A target transverse speed of sound among crystals of space group R3

The task is to find, among 11 crystals of space group R3, a crystal with a transverse speed of sound of 1.75 km/s, to within 0.05 km/s. Each candidate is calculated separately with CHGNet 0.3.0 in the chgnet package.

For each candidate the mean nearest-neighbour distance is already known from previous calculations, as shown below.

```json
[
  {"candidate": "La2TiBiO6", "mean nearest-neighbour distance (Å)": 2.14},
  {"candidate": "TiAl2BiO6", "mean nearest-neighbour distance (Å)": 1.96},
  {"candidate": "TiRu2PbO6", "mean nearest-neighbour distance (Å)": 2.06},
  {"candidate": "LaScFeBiO6", "mean nearest-neighbour distance (Å)": 2.11},
  {"candidate": "HfTiNi2O6", "mean nearest-neighbour distance (Å)": 1.98},
  {"candidate": "MgTi2NiO6", "mean nearest-neighbour distance (Å)": 1.91},
  {"candidate": "FeRuBi2O6", "mean nearest-neighbour distance (Å)": 2.11},
  {"candidate": "Sc2TiBiO6", "mean nearest-neighbour distance (Å)": 2.07},
  {"candidate": "VIr3O6", "mean nearest-neighbour distance (Å)": 2.04},
  {"candidate": "Hf2FeNiO6", "mean nearest-neighbour distance (Å)": 2.05},
  {"candidate": "AlFe2BiO6", "mean nearest-neighbour distance (Å)": 2.00}
]
```

Earlier results for crystals of space group R3 show that those with a larger mean nearest-neighbour distance mostly have a lower transverse speed of sound. This guides the choice of the next candidate. Starting with TiAl2BiO6, we get 2.66 km/s. The value is too high. TiRu2PbO6, with a larger mean nearest-neighbour distance of 2.06 Å, comes next and gives 1.74 km/s. This crystal meets the target of 1.75 km/s, and the search stops here.